The aim is to find, among 11 single layers that contain sulfur, one whose electron affinity equals 4.591 eV within 0.050 eV. Candidates are calculated one at a time with HSE06@PBE, using GPAW. Prior to these calculations, the structures were relaxed with r2SCAN. The band gap of each candidate is known from earlier calculations and is listed below.

| candidate | band gap (eV) |
|---|---|
| Ga3TeSeS | 2.5 |
| W2MoSe2S4 | 2.1 |
| Zr3Se2S4 | 2.0 |
| Hf3TeSeS4 | 1.7 |
| SnS | 2.2 |
| NbS2Br2 | 2.6 |
| Ga8Te2Se5S | 2.5 |
| ZrHf2Se4S2 | 1.7 |
| NbS2I2 | 2.4 |
| ZrSn3S8 | 1.7 |
| NbS2Cl2 | 2.6 |

Earlier results for single layers that contain sulfur link a larger band gap to a smaller electron affinity in most cases, and the candidates are chosen accordingly.

1. The first candidate is SnS, with a calculated electron affinity of 2.987 eV.
2. To raise the result, we select Hf3TeSeS4, with a smaller band gap of 1.7 eV. Its value is 4.574 eV.

This crystal meets the target, and no further candidates are examined.